Ti (hcp): product of resistivity and mean free path against biaxial strain in the (0001) plane

Calculations with r2SCAN in the unnamed plane-wave code are used to find a suitable biaxial strain in the (0001) plane for Ti (hcp). The target is a product of resistivity and mean free path of 12.490 ×10⁻¹⁶ Ω m². The tolerance is 0.040 ×10⁻¹⁶ Ω m². The available settings are limited to -3.6, -2.4, -1.2 and 0 %.

Run one uses 0 %. It yields 12.072 ×10⁻¹⁶ Ω m². An extreme setting was used first. Its result is too low. This leaves the settings on one side only. The workflow selects -2.4 % from them and obtains 12.513 ×10⁻¹⁶ Ω m². This meets the tolerance. The workflow ends the search.